Adjusting pressure to reach a set density for Sr2MoO4 (I4/mmm)

The aim is to find the pressure at which the density of Sr2MoO4 (I4/mmm) comes to 6.021 g/cm³, within 0.010 g/cm³, using LDA calculations in SIESTA. Calculations can be carried out only at the following settings: 0, 2, 4 and 6 GPa.

The first run, at 0 GPa, gives 5.890 g/cm³.

Because pressure raises the density, a value that is too low indicates which side to search next. The choice is 4 GPa, giving 6.027 g/cm³. This is within the tolerance of the target, and the search ends.